Matching a target density within a set of crystals that contain tantalum

Which of 14 crystals that contain tantalum has a density of 12.3 g/cm³, within 0.3 g/cm³? We calculate the density one candidate at a time with PBE in Quantum ESPRESSO. We already have the mean atomic mass for all candidates, as listed below.

<table>
<tr><th>candidate</th><th>structure</th><th>mean atomic mass (u)</th></tr>
<tr><td>Ba2ScTaS6</td><td>R-3</td><td>69</td></tr>
<tr><td>TaPb2AsO6</td><td>Fm-3m</td><td>77</td></tr>
<tr><td>K2TaNbO6</td><td>Pmm2</td><td>45</td></tr>
<tr><td>TaCoRuMo</td><td>Pmmm</td><td>109</td></tr>
<tr><td>Ta3NbRu4</td><td>I4/mmm</td><td>130</td></tr>
<tr><td>TaMo5</td><td>P4/mmm</td><td>110</td></tr>
<tr><td>TaNb2N3</td><td>P-6m2</td><td>68</td></tr>
<tr><td>TaMoCN</td><td>P3m1</td><td>76</td></tr>
<tr><td>Ta2NbN3</td><td>P-6</td><td>83</td></tr>
<tr><td>YTaO4</td><td>P2/c</td><td>56</td></tr>
<tr><td>LaYTa2O8</td><td>P1</td><td>60</td></tr>
<tr><td>TaNbWSi6</td><td>I4mm</td><td>70</td></tr>
<tr><td>Lu2TaNbSi4O16</td><td>P-4m2</td><td>41</td></tr>
<tr><td>Li2TaNbO6</td><td>Pmm2</td><td>38</td></tr>
</table>

In earlier results for crystals that contain tantalum, mean atomic mass and density mostly rise together: a higher mean atomic mass tends to mean a higher density.

1. For Lu2TaNbSi4O16, the first candidate, we obtain 6.3 g/cm³.
2. That is too low, so the next candidate should have a higher mean atomic mass: TaCoRuMo, with 109 u. It gives 12.5 g/cm³.

That matches the target of 12.3 g/cm³, so this is the crystal we were looking for, found after two runs.